### Selection by elastic constant C33 within crystals of four elements

The task is to identify, among 13 crystals of four elements, one with an elastic constant C33 of 72.6 GPa within 2.0 GPa. Calculations with Stillinger-Weber in LAMMPS are carried out for one candidate at a time. Earlier calculations give the following values of the mean nearest-neighbour distance for the candidates.

| candidate | structure | mean nearest-neighbour distance (Å) |
|---|---|---|
| ZnCdHg2S4 | P3m1 | 2.45 |
| Zn2CdHgSe4 | P3m1 | 2.51 |
| Cd4Hg2Se5S | P3m1 | 2.60 |
| Zn4HgSeS4 | R3m | 2.38 |
| Cd3HgSe3S | R3m | 2.57 |
| Cd8Te4SeS3 | P3m1 | 2.61 |
| Cd6TeSeS4 | R3 | 2.56 |
| CdHg2Te2Se | P3m1 | 2.71 |
| Cd6Te2SeS3 | P3m1 | 2.58 |
| Cd8Te4Se3S | P3m1 | 2.64 |
| Zn6Te2Se3S | P3m1 | 2.47 |
| Cd4HgSe4S | R3m | 2.59 |
| Zn2HgSe2S | I-4m2 | 2.45 |

Among crystals of four elements, earlier results indicate that a larger mean nearest-neighbour distance mostly goes with a lower elastic constant C33. The selection of candidates is guided accordingly.

The search started from Zn2CdHgSe4, for which the calculated elastic constant C33 is 90.7 GPa. Because the result is too high, a candidate with a larger mean nearest-neighbour distance followed, namely Cd8Te4SeS3 with 2.61 Å. The calculated value is 92.3 GPa. Contrary to the guiding tendency, Cd8Te4SeS3 led away from the target, which suggests that factors other than mean nearest-neighbour distance play a part. Further candidates are examined below. As the value is too high, the search moved to a larger mean nearest-neighbour distance, taking CdHg2Te2Se (2.71 Å). The outcome was 72.4 GPa. The result matches the target of 72.6 GPa, so this is the crystal that was looked for.